This example shows how to search 9 crystals of space group Cm for a mean nearest-neighbour distance of 2.4419 Å, to within 0.0200 Å, by calculating the mean nearest-neighbour distance of one candidate at a time with PET-OMAD-S in UPET.

The table below lists the mean atomic mass of each candidate, which is already known.

| candidate | mean atomic mass (u) |
|---|---|
| GeSn | 95.7 |
| Si5Ge3 | 44.8 |
| TaNbMo2As8 | 88.8 |
| AlGaAsP | 50.7 |
| Nb2MoSi4Ge2 | 59.9 |
| Si2Ge9Sn | 69.0 |
| Si5GeSnPb | 67.4 |
| ScBN2 | 20.9 |
| Si2Ge2C | 42.7 |

A helpful pattern from earlier results on crystals of space group Cm is that a higher mean atomic mass usually comes with a larger mean nearest-neighbour distance. We follow it when choosing.

We start with Si5Ge3, whose mean nearest-neighbour distance comes out as 2.3655 Å. Too low. Following the rule of thumb, we move to a higher mean atomic mass and try AlGaAsP (50.7 u), which gives 2.3836 Å. If we draw a straight line through the last two results, the target falls at a mean atomic mass of roughly 69.7 u. The closest remaining candidate is Si2Ge9Sn (69.0 u), which gives 2.4399 Å. That falls within the tolerance, so the search among the crystals is complete.